**Matching a target minimum direct gap within a set of crystals of space group C2/m**

Using rev-vdW-DF2 in Quantum ESPRESSO 7.5, we went through 12 crystals of space group C2/m one candidate at a time, looking for one with a minimum direct gap of 0.680 eV, within 0.080 eV. We start from the formation energy values of the candidates, which earlier calculations have already provided.

| candidate | formation energy (eV/atom) |
|---|---|
| SnPbBr4 | -1.0541 |
| GePSe3 | -0.1427 |
| SnPbCl4 | -1.2066 |
| Zn3Bi2S2Cl8 | -1.0081 |
| Bi6Te3Se4S2 | -0.3182 |
| ZrSn3S8 | -0.7736 |
| CdSnI4 | -0.8314 |
| CdSnCl4 | -1.1740 |
| GaB3N4 | -0.7387 |
| GeSnBi4S8 | -0.4452 |
| GeSnCl4 | -1.0223 |
| B3PN2 | -0.5691 |

We are guided by earlier results for crystals of space group C2/m, in which a higher formation energy mostly came with a smaller minimum direct gap.

For GaB3N4, the first candidate, we obtain 1.841 eV. This is too high, so we turn to a crystal with a higher formation energy: Bi6Te3Se4S2, whose formation energy is -0.3182 eV/atom. It gives 0.686 eV. This is within the tolerance of the target value, so this crystal is the one we were looking for, found after two runs.